I want to find, among 9 crystals that contain aluminium, one with an effective electron mass of 0.081 mₑ within 0.020 mₑ. Each candidate is calculated separately with PBEsol in ABINIT. I start from the band gaps found in earlier calculations, listed here for each candidate.

```
candidate,band gap (eV)
Sc2AlGaS6 (R3),1.464
AlPO4 (I-4),5.700
AlInO3 (R32),2.454
Al2GaSbP2 (Cm),0.725
AlGaIn6P8 (Pm),0.730
LuAl3O6 (R3),5.030
Al3GaSb4 (P3m1),0.434
YAlInN3 (P3m1),1.519
Al2Ga3InP6 (R3),1.283
```

I choose using a trend from earlier results for crystals that contain aluminium: where the band gap is larger, the effective electron mass is mostly larger as well.

First I calculate Al2Ga3InP6: 0.141 mₑ. The value is too high, so the next candidate is AlGaIn6P8, with a smaller band gap of 0.730 eV. It yields 0.083 mₑ. This crystal is the answer, and I need no further candidates.